The objective was an elastic constant C11 of 431 GPa, within 6 GPa, from one of 11 crystals of space group P-3m1. Candidates were calculated one after another in CP2K 2026.2 with rev-vdW-DF2.

Values of mean nearest-neighbour distance for all candidates, taken from previous calculations, were as follows.

| candidate | mean nearest-neighbour distance (Å) |
|---|---|
| Sc4GeTe7 | 2.90 |
| MoSeS | 2.47 |
| HfSeS | 2.61 |
| Sr2Bi2Se5 | 3.02 |
| Ba2Bi2Se5 | 3.11 |
| HfSnSe4 | 2.72 |
| HfSnS4 | 2.58 |
| WSeS | 2.47 |
| Sc2AlN3 | 2.17 |
| CdBi4Te7 | 3.12 |
| TiSeS | 2.51 |

The candidates were ordered using a trend found in earlier results for crystals of space group P-3m1: those with a larger mean nearest-neighbour distance mostly had a lower elastic constant C11.

Run one was done for HfSnS4 and gave 136 GPa.

To bring the value up, a smaller mean nearest-neighbour distance was needed. Sc2AlN3, at 2.17 Å, was calculated and returned 435 GPa.

This crystal fulfilled the target, 431 GPa, and the search ended after two runs.